Target: a formation energy of -2.86 eV/atom, within 0.10 eV/atom, among 11 crystals of 5 elements. Each candidate is calculated in turn with LDA in GPAW. The mean atomic mass of every candidate is already known and is listed below.

| candidate | structure | mean atomic mass (u) |
|---|---|---|
| Hf4TiWSi2O16 | P-4m2 | 52.4 |
| Ti2MnAl2FePt2 | P-4m2 | 81.3 |
| BaSrHfTiO6 | F-43m | 54.7 |
| AlGa2InSb3As | Cm | 90.2 |
| NbCr2Al2MoC2 | P3m1 | 46.4 |
| MgZnCdHgTe4 | I-4 | 114.1 |
| TaNbCr2Al2C2 | P3m1 | 57.0 |
| AlGa2InSb2As2 | Cm | 84.3 |
| MgSc2ZnAl2O8 | Imm2 | 25.8 |
| ZnCdSiGeO6 | R3 | 37.4 |
| Ti2MnAl2FePd2 | P-4m2 | 59.2 |

Within crystals of 5 elements, the mean atomic mass and the formation energy have tended to rise together: those with a higher mean atomic mass mostly have a higher formation energy. This informs the choice. Run 1: TaNbCr2Al2C2, with -0.36 eV/atom. That is too high, so a crystal with a lower mean atomic mass is next: ZnCdSiGeO6, with a mean atomic mass of 37.4 u. It gives -2.11 eV/atom. Drawing a straight line through the last two points places the target near a mean atomic mass of 29.0 u. MgSc2ZnAl2O8 (25.8 u) is nearest among those left and gives -3.26 eV/atom. Search status: closed without a match. Based on the results so far and the rule guiding the search, the wanted crystal should have a mean atomic mass between 25.8 u and 37.4 u. None of the untried candidates falls in that range. The closest result was that of MgSc2ZnAl2O8, at -3.26 eV/atom.